### Selecting from crystals of space group Pmmm that contain platinum by target Fermi velocity

This brief searches 11 crystals of space group Pmmm that contain platinum for a Fermi velocity of 2.814 ×10⁵ m/s within 0.100 ×10⁵ m/s. Candidates are calculated one by one with PBEsol in Quantum ESPRESSO 7.5. Listed below is the mean atomic mass of each candidate, known beforehand.

```
candidate  mean atomic mass (u)
CoNi2Pt                   92.85
CoCu2Pt                   95.28
AlNiAgPt                  97.16
Mn2PdPt                  102.84
NiPtRu2                  113.98
Co2NiPt                   92.91
FeNiPt2                  126.17
PdPtTe2                  139.18
NiPtIrRu                 136.77
MnCoPdPt                 103.84
Ni3Pt                     92.79
```

In crystals of space group Pmmm that contain platinum, as earlier results show, a higher Fermi velocity mostly accompanies a higher mean atomic mass. The search uses this as a guide. First comes NiPtIrRu. Its Fermi velocity is 2.936 ×10⁵ m/s. As the value is above the target, FeNiPt2 is chosen next for its lower mean atomic mass of 126.17 u. It yields 3.186 ×10⁵ m/s. The result for FeNiPt2 moved away from the target, against the rule of thumb, so the mean atomic mass is not all that counts. The search continues. As the value is above the target, MnCoPdPt is chosen next for its lower mean atomic mass of 103.84 u. It yields 2.745 ×10⁵ m/s. The search ends with this crystal, which meets the target after three runs.